The aim was to find which of 12 crystals of three elements has a band gap of 0.985 eV, within 0.090 eV. Candidates were calculated one after another using HLE17 in VASP 6.6.1. Before these calculations, the structures were relaxed with r2SCAN+D3(BJ), which is a different method. The following table lists the mean atomic mass, which is known for every candidate.

| candidate | structure | mean atomic mass (u) |
|---|---|---|
| C4S3Cl4 | P-1 | 26.0 |
| GaInS3 | Cmc2_1 | 56.1 |
| H3SeC4 | P2_1/c | 16.3 |
| SnPbO2 | Pmm2 | 89.5 |
| SiAs2C | Pmn2_1 | 47.5 |
| SnPbO2 | P4mm | 89.5 |
| H2C3S2 | P2_1/c | 14.6 |
| SiCN2 | Pmn2_1 | 17.0 |
| FeC5O5 | C2/c | 17.8 |
| C4S3Br4 | P-1 | 42.2 |
| SiP2C | Pmn2_1 | 25.5 |
| ZrTiS6 | Pm | 41.4 |

Earlier results for crystals of three elements show that those with a higher mean atomic mass mostly have a smaller band gap. This trend guides the choice of candidates.

The first candidate was SiCN2, with a band gap of 2.390 eV.

The last result exceeded the target. We therefore moved to a higher mean atomic mass and calculated GaInS3 (56.1 u), obtaining 2.227 eV.

Since the value was above the target, we chose a crystal with a higher mean atomic mass. The choice was SnPbO2 (Pmm2), at 89.5 u, which gave 0.912 eV.

It is therefore the crystal that was looked for. The search required three runs.